Searching crystals that contain aluminium for a target longitudinal speed of sound

Among 16 crystals that contain aluminium, I wanted one with a longitudinal speed of sound of 3.996 km/s, to within 0.100 km/s. The longitudinal speed of sound was calculated with PET-OMat-S in UPET 0.3.1 for one candidate at a time. Known mean atomic mass of the candidates:

| candidate | mean atomic mass (u) |
|---|---|
| Li2AlPt (F-43m) | 58.99 |
| Al4As3P (R3m) | 45.46 |
| Al6AsP5 (C222) | 32.64 |
| AlCuRh (Pmmm) | 64.48 |
| AlIn2As3 (P3m1) | 80.23 |
| LiAl3Ni12 (P4/mmm) | 49.51 |
| KAlC2O6 (R-3) | 18.61 |
| AlGa3Co4 (Im-3m) | 58.99 |
| AlIn2Sb2P (P3m1) | 88.52 |
| Al2FeNi5 (I4/mmm) | 50.41 |
| Al2CoCu (I4/mmm) | 44.11 |
| Al2Ga2InSb5 (R3m) | 91.70 |
| AlGa4Co5 (P4/mmm) | 60.05 |
| Al3NiPtMo (Amm2) | 71.78 |
| Al3Mo3Si2Ge (C2) | 55.29 |
| Al3NiRhIr (P4mm) | 72.46 |

The choice follows a trend seen earlier among crystals that contain aluminium, where a higher mean atomic mass mostly goes with a lower longitudinal speed of sound. I started with Al3NiPtMo, which gives 5.584 km/s. Above the target, so I went to a higher mean atomic mass. Al2Ga2InSb5 (91.70 u) gives 3.944 km/s. This crystal fits the target within the tolerance, and I stopped the search after two runs.